Minimum direct gap search among crystals that contain arsenic

The minimum direct gap of 11 crystals that contain arsenic is calculated one by one with PBEsol (Quantum ESPRESSO) until one reaches 1.41 eV within 0.08 eV.

Mean nearest-neighbour distance for each candidate, from earlier calculations:

```
candidate,mean nearest-neighbour distance (Å)
Au3AsS3 (R3c),2.31
Ca3AsN (Pnma),2.51
VZn2AsO7 (C2/m),1.78
In5AsP4 (R3m),2.55
Al4SbAs2P (I-4),2.44
Na6SbAsO8 (P23),2.01
Al4GaAs3P2 (I-4m2),2.41
Al3InAs3P (Pm),2.44
AgAsF4 (Pmn2_1),2.07
ZrCoAs (half-Heusler),2.50
Al2GaIn2As5 (C2),2.49
```

Among crystals that contain arsenic, those with a larger mean nearest-neighbour distance have mostly had a smaller minimum direct gap in earlier results, so the search uses mean nearest-neighbour distance as a guide.

First candidate: Ca3AsN. Minimum direct gap: 0.80 eV. To bring the result up, Au3AsS3 is calculated next, with a smaller mean nearest-neighbour distance of 2.31 Å. It gives 1.41 eV. That meets the target of 1.41 eV, so this crystal is the one looked for. Stopped after two runs.